### Search among crystals that contain cobalt for a specified net spin moment per atom

Target: a net spin moment per atom of 1.78 μB, within 0.08 μB, among 13 crystals that contain cobalt. Each candidate is calculated in turn with PW91 in VASP. All geometries come from an earlier relaxation with PBE.

The table below lists the density of states near the Fermi level of each candidate, taken from earlier calculations.

| candidate | structure | DOS within 0.2 eV of the Fermi level (states/eV per atom) |
|---|---|---|
| CoCuAuPt | Pmm2 | 0.94 |
| CoPtRu2Si4 | Pm | 0.38 |
| V3Ga2Co3N2 | P-4m2 | 0.92 |
| Fe2CoNiB4 | Pm | 0.53 |
| ScTaCo2 | P4/mmm | 1.17 |
| CoRu | Cmmm | 1.42 |
| MnCo | C2/m | 1.65 |
| K2CoAgF6 | Fm-3m | 1.00 |
| CoIr | R-3m | 1.47 |
| FeCo | P2_1/m | 0.95 |
| TiMnCo2 | Heusler | 0.50 |
| MnFeCo6 | Fm-3m | 1.59 |
| Fe4Co3 | R-3m | 1.24 |

Guided by earlier results for crystals that contain cobalt, where a higher density of states near the Fermi level mostly came with a larger net spin moment per atom, the search picks candidates accordingly. Starting with CoCuAuPt gives a net spin moment per atom of 0.56 μB. Next, MnCo, picked for its higher density of states near the Fermi level of 1.65 states/eV per atom because the last value was too low. It returns 1.78 μB. This is the crystal the search was looking for, so it ends here.